# Screening of crystals of three elements for a target formation energy

The aim of this search is to identify, among 10 crystals of three elements, one whose formation energy equals -1.3905 eV/atom to within 0.0800 eV/atom. Each candidate was calculated individually with SIESTA 5.4.2 at the WC level.

For reference, the values of volume per atom obtained in earlier calculations are summarised below for all candidates.

| candidate | structure | volume per atom (Å³) |
|---|---|---|
| NiMoGe4 | R-3m | 16.583 |
| NiPdB | Pmn2_1 | 11.082 |
| Ti2N2O | I4/mmm | 14.063 |
| Ti3NbN4 | Pm-3m | 9.762 |
| Cd3Te2S | P-3m1 | 24.699 |
| Na2Sn5Bi | I4/mmm | 26.944 |
| BeHg3O4 | I-42m | 13.883 |
| Cu2SeS | P3m1 | 18.683 |
| Sc2GaN3 | I4/mmm | 10.799 |
| Ag3PO3 | R3c | 13.283 |

The choice of the next candidate draws on earlier results for crystals of three elements, in which a larger volume per atom was mostly accompanied by a higher formation energy. Starting with NiMoGe4, the calculated formation energy is 0.0748 eV/atom. Since the result is too high, a candidate with a smaller volume per atom was selected, namely Ti3NbN4 (9.762 Å³), which gives -1.9568 eV/atom. From the last two results, a linear estimate gives a volume per atom of approximately 11.663 Å³. Among the candidates not yet calculated, NiPdB (11.082 Å³) is nearest, and its value is -0.1764 eV/atom. A straight line through the last two results puts the target at a volume per atom of about 10.182 Å³. Of the remaining candidates, Sc2GaN3 comes closest (10.799 Å³), and it gives -1.6588 eV/atom. After four runs, the search was stopped without a match. On the basis of the results obtained and the rule used to guide the search, the crystal sought should have a volume per atom between 10.799 Å³ and 11.082 Å³, but none of the untried candidates falls within this range. The closest value found was that of Sc2GaN3, at -1.6588 eV/atom.